### Adjusting the biaxial strain in the (0001) plane until CaH2O2 (P-3m1) has the required density

Goal: find the biaxial strain in the (0001) plane at which CaH2O2 (P-3m1) has a density of 2.175 g/cm³ (±0.007 g/cm³). All runs used PBE+D3(BJ) in VASP. Runs are only available at 0, +1.5, +3 and +4.5 %.

Starting at +1.5 %: 2.271 g/cm³. Stretching a crystal usually lowers its density. With the current value too high, that points to +3 %, and the run there gives 2.224 g/cm³. A linear estimate from the last two runs points to about +4.6 %, so I ran the nearest setting, +4.5 %: 2.178 g/cm³. That is within the tolerance, so the search stops here.

All runs, in the order they were made:

| strain (%) | density (g/cm³) |
|---|---|
| 1.5 | 2.271 |
| 3 | 2.224 |
| 4.5 | 2.178 |